The strain along [010] under uniaxial stress is sought at which the volume per atom of Al2InAs3 (C222) comes to 24.442 Å³, to within 0.007 Å³. Runs use MACE-MPA-0+D3(BJ) with MACE. The answer is limited to the computed settings, which are -1.6, -0.8, 0, +0.8 and +1.6 %.

Starting at -1.6 %, the run gives 24.420 Å³. The current result is too low, and stretching a crystal usually gives it more volume. The search therefore moves to 0 %. This gives 24.490 Å³. A linear estimate through the last two points gives about -1.10 %, so the next run is at -0.8 %. It yields 24.456 Å³. The target of 24.442 Å³ lies between the results for -1.6 % and -0.8 %, which are neighbouring settings, but neither result is within the tolerance. The closest is -0.8 %, with 24.456 Å³. A straight line between the two results reaches the target at about -1.11 %.